Finding the biaxial strain in the (001) plane that gives Cu3Sn (Pmmn) a target volume per atom

The task is to find the biaxial strain in the (001) plane that gives Cu3Sn (Pmmn) a volume per atom of 13.955 Å³, to within 0.010 Å³. The runs use r2SCAN in the unnamed code. Calculations are available only at the following settings: -0.8, 0, +0.8 and +1.6 %.

We start at 0 % and obtain 14.031 Å³. The value so far is too high. Since stretching a crystal usually gives it more volume, the next run moves to -0.8 %, which gives 13.960 Å³. The search is complete, since the result now meets the target of 13.955 Å³ within the tolerance. It used two runs.